Setting the band gap of MoS2 (R3m) through the strain along [1-100] under uniaxial stress

At which strain along [1-100] under uniaxial stress does the band gap of MoS2 (R3m) reach 1.62 eV, within 0.01 eV? We answer this with HSE06+D3 calculations in VASP 6.6.1. Only the settings -2, -1, 0, +1 and +2 % can be used.

A first calculation at 0 % yields 1.58 eV. This lies below the target. A second setting, +1 %, is tried to find the direction. The result is 1.53 eV. A straight line through the last two runs reaches the target at about −0.8 %. The nearest available setting is −1 %. It gives 1.60 eV. Drawing a straight line through the last two results gives about −1.6 %. At −2 %, the nearest setting, the result is 1.62 eV. This is within the tolerance, so the search ends.